The question is which of 12 crystals of two elements reaches a mean nearest-neighbour distance of 2.50 Å within 0.04 Å. Calculations with MACE-MPA-0 in MACE 0.3.16 address one candidate at a time. Known mean atomic mass for all candidates:

<table>
<tr><th>candidate</th><th>structure</th><th>mean atomic mass (u)</th></tr>
<tr><td>Mg2Ni</td><td>antifluorite</td><td>35.8</td></tr>
<tr><td>La2O3</td><td>Pnma</td><td>65.2</td></tr>
<tr><td>LuBi</td><td>rock salt</td><td>192.0</td></tr>
<tr><td>WB</td><td>I4_1/amd</td><td>97.3</td></tr>
<tr><td>CoPt</td><td>P4/mmm</td><td>127.0</td></tr>
<tr><td>TaNb3</td><td>Pm-3n</td><td>114.9</td></tr>
<tr><td>PbS2</td><td>Fd-3m</td><td>90.4</td></tr>
<tr><td>WO3</td><td>ReO3 type</td><td>58.0</td></tr>
<tr><td>Si3Sn</td><td>P3</td><td>50.7</td></tr>
<tr><td>LuAu2</td><td>I4/mmm</td><td>189.6</td></tr>
<tr><td>TiAu</td><td>WC type</td><td>122.4</td></tr>
<tr><td>SiC</td><td>wurtzite</td><td>20.0</td></tr>
</table>

Guide for the choice: in earlier results on crystals of two elements, those with a higher mean atomic mass mostly had a larger mean nearest-neighbour distance. The search begins with TaNb3, which gives 2.73 Å. Too high. Next is PbS2, with the lower mean atomic mass of 90.4 u, giving 2.71 Å. Above target. WO3, whose mean atomic mass is lower at 58.0 u, gives 1.93 Å. The value is too low. La2O3, with a higher mean atomic mass of 65.2 u, comes next and gives 2.41 Å. No remaining candidate has a mean atomic mass between 65.2 u and 90.4 u, the range implied by the results so far and by the search rule. The search therefore ends without a match. Closest value: 2.41 Å, for La2O3.